**The minimum direct gap of crystals that contain silicon and the search for a set value**

The search covers 13 crystals that contain silicon. Target: a minimum direct gap of 6.462 eV, within 0.200 eV. Each run is one HSEsol calculation in VASP for one candidate. These calculations start from structures relaxed with PBE.

We already have the mean atomic mass for all candidates. They are listed here.

| candidate | structure | mean atomic mass (u) |
|---|---|---|
| Si2Ge | I-4m2 | 43 |
| SiGeN2O | P2_1 | 29 |
| TiSiC2 | P6_3mc | 25 |
| Li4SiGeSe6 | Cm | 50 |
| SiSn | wurtzite | 73 |
| Si3Ge | P-4m2 | 39 |
| SnSiO4 | P2 | 35 |
| Si2GeSnO8 | Cmm2 | 31 |
| SiO2 | P4_12_12 | 20 |
| Si2Ge3Sn | I-4m2 | 65 |
| Si11Ge | P-4m2 | 32 |
| Si2Ge | P3m1 | 43 |
| Ti5SiN8 | I-4 | 27 |

Earlier results for crystals that contain silicon give a useful rule. A higher mean atomic mass mostly comes with a smaller minimum direct gap. So the mean atomic mass guides the choice.

First candidate: Si11Ge. Result: 1.185 eV. Since the result is too low, we choose a crystal with a lower mean atomic mass. This is SiO2, at 20 u. Its result is 7.289 eV. A straight line through the last two results reaches the target at a mean atomic mass near 22 u. The closest candidate still left is TiSiC2 (25 u), which gives 1.637 eV. The search ends here without a match. The results so far and the search rule place the wanted mean atomic mass between 20 u and 25 u. No untried candidate falls in that range. The closest result is that of SiO2, at 7.289 eV.